To find a crystal among 10 crystals that contain zirconium with a density of states near the Fermi level of 0.702 states/eV per atom to within 0.030 states/eV per atom, sequential LDA calculations were carried out in CP2K. Structural relaxation had been performed beforehand with r2SCAN.

The following table contains the mean atomic mass of all candidates, which was known in advance.

```
candidate  structure  mean atomic mass (u)
Zr6FeTe2       P-62m                 95.38
Zr2CN           R-3m                 52.12
Zr2AlC      P6_3/mmc                 55.36
ZrTi2CN2        I4mm                 37.83
Zr2TiMoN4      I-4m2                 47.79
ZrAg          P4/nmm                 99.55
Zr4CuAg         C2/m                 89.39
Zr3Sn         I4/mmm                 98.10
Zr3N            R-3c                 71.92
ZrTi2C3         Immm                 37.17
```

Among crystals that contain zirconium, a higher mean atomic mass had mostly gone with a higher density of states near the Fermi level in earlier results, and this was used to select the next candidate. First, 0.908 states/eV per atom was obtained for Zr6FeTe2. This result was too high, so a crystal with a lower mean atomic mass was taken next: Zr4CuAg, with 89.39 u, gave 0.689 states/eV per atom. This crystal was therefore identified as the one sought, and the search ended after two runs.